Searching crystals of space group R3m that contain nitrogen for a chosen elastic constant C44

The search ran over 10 crystals of space group R3m that contain nitrogen, looking for an elastic constant C44 of 162.84 GPa within 6.00 GPa. Candidates were calculated one after another with PET-OMAD-S in UPET. From earlier calculations we already had the formation energy of each candidate, listed below.

```
candidate,formation energy (eV/atom)
MgSnN2,-0.339
YSc2AlN4,-1.754
Ga7As3N4,-0.150
CaSnPN,-0.389
Mg4Si3SnN8,-0.782
ZrTi4Nb3N8,-1.664
Zr2Nb2MoN5,-1.303
Hf3Ta2Nb2N7,-1.482
Y2ScGaN4,-1.432
Hf3VC2N2,-1.315
```

The choice was guided by earlier results for crystals of space group R3m that contain nitrogen, where those with a higher formation energy mostly had a lower elastic constant C44. First up was Hf3VC2N2. Its elastic constant C44 was 185.00 GPa. It was too high, so we went for a crystal with a higher formation energy. That was Zr2Nb2MoN5, at -1.303 eV/atom, and it came out at 159.81 GPa. That matched 162.84 GPa, which made this the crystal we had been after.